# Finding the volume per atom at which MgO (rock salt) attains a chosen band gap

This section concerns the volume per atom needed for the band gap of MgO (rock salt) to reach 4.90 eV, within a tolerance of 0.01 eV. I ran revPBE+D3(BJ) calculations in VASP at successive settings. Calculations can be carried out only at the following settings: 9.056, 9.215, 9.241, 9.425 and 9.734 Å³.

I started the search at 9.734 Å³, which gave 4.42 eV.

My first run, at an end of the range of settings, fell short of the target. With every remaining setting on one side of it, I continued with 9.425 Å³ and obtained 4.72 eV.

A linear estimate from the last two runs places the target near 9.240 Å³. I therefore ran at 9.241 Å³, the closest setting available, and obtained 4.91 eV.

This lies within the tolerance around the target of 4.90 eV, so I ended the search after three runs.